For Hf2TiMoC4 (C2/m), the strain along [010] under uniaxial stress is changed until the mean nearest-neighbour distance is 2.2165 Å, within 0.0005 Å. All runs are done with r2SCAN in VASP 6.6.1. Only the values -1.5, -1, -0.5 and 0 % can be sampled in the calculations.

The starting point is 0 %. It gives 2.2188 Å. The value so far is too high. We know that stretching a crystal usually moves its atoms apart. The next run therefore used −0.5 %. It gave 2.2168 Å. This is within the tolerance of the target. The search ends here.